Crystals that contain copper screened for a target maximum zone-centre phonon frequency without LO shift

Which of 9 crystals that contain copper has a maximum zone-centre phonon frequency without LO shift of 231.2 cm⁻¹, within 7.0 cm⁻¹? To answer this, the maximum zone-centre phonon frequency without LO shift was calculated for one candidate at a time with PET-OMat-S in UPET 0.3.1. Each candidate's mean nearest-neighbour distance has been obtained in earlier calculations. The values are summarised in the following table.

```
candidate         mean nearest-neighbour distance (Å)
CoCu2Pt2 (R3m)                                   2.60
CuPt (WC type)                                   2.68
CuPtIr (P3m1)                                    2.65
Cd3Cu3SeS5 (Cm)                                  2.36
La2ZnCu2Sn (Pc)                                  2.68
ZrHfAlCu (F-43m)                                 2.88
SrCu2O3 (Cmmm)                                   2.03
TiAl2Cu (Pmn2_1)                                 2.61
V2Co3Cu3 (C2/m)                                  2.44
```

The choice of candidates was guided by earlier results for crystals that contain copper, in which those with a larger mean nearest-neighbour distance mostly show a lower maximum zone-centre phonon frequency without LO shift.

1. For SrCu2O3, the first candidate, the result is 577.2 cm⁻¹.
2. As the value is above the target, CuPt is chosen next for its larger mean nearest-neighbour distance of 2.68 Å, and it gives 229.5 cm⁻¹.

The search thus ends with this crystal, which meets the target within the tolerance.